Density of KNbH3 (cubic perovskite) as a function of biaxial strain in the (111) plane

Calculations with PBE in VASP 6.6.1 are used to find the biaxial strain in the (111) plane that brings the density of KNbH3 (cubic perovskite) to 3.57 g/cm³ within 0.01 g/cm³. Calculations are available only at the following settings: -2, -1, 0, +1 and +2 %.

At 0 %, the initial run gives 3.55 g/cm³. At this stage the result is too low. It is known that stretching a crystal usually lowers its density. The search therefore moves to -2 %, where the value is 3.65 g/cm³. The target lies between the results at -2 % and 0 %, so the next run is made at -1 %, between the two. It gives 3.60 g/cm³. The search ends without a setting that satisfies the tolerance. Between the adjacent settings -1 % and 0 % the result crosses 3.57 g/cm³, but neither value is close enough. Of the two, 0 % comes closest with 3.55 g/cm³. Interpolating linearly, the target would be reached at about -0.4 %.